Among 14 crystals that contain strontium, one with a shear modulus of 63.2 GPa within 4.0 GPa is sought. Candidates are calculated one after another using r2SCAN in the unnamed plane-wave code. The formation energy of every candidate is known from earlier calculations and is given in the following table.

```
candidate          structure  formation energy (eV/atom)
BaSrGe2O6             P4/mmm                       -2.37
SrCaTe2               P4/mmm                       -1.96
SrMnSO6                 P312                       -1.94
SrMgSi                 P-6m2                       -0.32
SrTaNiAs2              I-4m2                       -0.73
BaSrHfTiO6              Pmm2                       -3.53
Sr4TeS3                Pm-3m                       -2.29
SrTiO3                I4/mcm                       -3.46
SrCa2F6                P-3m1                       -4.23
SrSn2PbO6             P4/mmm                       -2.00
SrCeO3                  P3m1                       -3.36
Sr2LiRuO6               I4/m                       -2.08
SrNiWAs2               I-4m2                       -0.50
SrGeO3      cubic perovskite                       -2.44
```

The choice of candidates rests on a trend seen in earlier results for crystals that contain strontium, where a higher formation energy mostly comes with a lower shear modulus.

For the first candidate, BaSrGe2O6, the calculation gives 128.5 GPa. This is too high, so a crystal with a higher formation energy is taken next: SrNiWAs2, whose formation energy is -0.50 eV/atom. It gives 24.6 GPa. The last two results, taken on a straight line, point to a formation energy of about -1.19 eV/atom. The closest remaining crystal, SrTaNiAs2 with -0.73 eV/atom, gives 27.0 GPa. This is too low, so a crystal with a lower formation energy is taken next: SrMnSO6, whose formation energy is -1.94 eV/atom. It gives 65.6 GPa. This crystal is therefore the one sought, and the search ends.